Searching crystals that contain arsenic for a target transverse speed of sound

Among 13 crystals that contain arsenic, we look for one whose transverse speed of sound equals 2.095 km/s to within 0.040 km/s. The transverse speed of sound is calculated with PET-OMat-S in UPET 0.3.1, one candidate after another.

From earlier calculations we already know the volume per atom of each candidate, as listed in the following table.

```
candidate            volume per atom (Å³)
Ga4Sb2AsP (Pm)                      26.14
Ga3SbAsP (Imm2)                     24.77
Al3Ga3BiAs5 (P3m1)                  25.17
AlGaInAs3 (P6_3mc)                  25.59
Ga5InAs2P4 (Cm)                     22.67
Sr2CaAsBr3 (P4/mmm)                 33.98
AlBAsN (R3m)                        12.68
BiAsSe4 (Cm)                        27.49
Al2InAs3 (P3m1)                     25.45
GaIn3SbAs3 (R3m)                    29.74
AlGa6Sb4As3 (R3m)                   27.39
Mg6SbAs2P (Fmm2)                    24.94
ScAlAs2 (R3m)                       26.13
```

Earlier results for crystals that contain arsenic show that those with a larger volume per atom mostly have a lower transverse speed of sound, and this guides our choice among the candidates.

Beginning with Al3Ga3BiAs5, we find a transverse speed of sound of 2.593 km/s. This is too high, so a crystal with a larger volume per atom is chosen next: BiAsSe4, with a volume per atom of 27.49 Å³. It gives 1.318 km/s. A straight line through the last two results puts the target at a volume per atom of about 26.08 Å³. Of the crystals left, ScAlAs2 comes nearest, with 26.13 Å³, and it gives 2.073 km/s. With this result inside the tolerance, we have found the crystal we were looking for.